We search for the biaxial strain in the (0001) plane at which the Fermi velocity of Co2Pd (CdI2 type) equals 3.878 ×10⁵ m/s within 0.020 ×10⁵ m/s, using LDA (VWN) in FLEUR. Before these calculations, all structures were relaxed with a different method, PBEsol. Runs can only be done at -3, -2, -1 and 0 %. Nothing in between is available.

A first run at 0 % gives a value of 3.785 ×10⁵ m/s. Run 1 was at an end of the available range. The value was too low. The search continues on the one remaining side. Setting -2 % gives 3.974 ×10⁵ m/s. A straight line through the two latest runs crosses the target at about -1.0 %. The run at -1 %, nearest to this, gives 3.876 ×10⁵ m/s. This lies within the tolerance, and the search ends.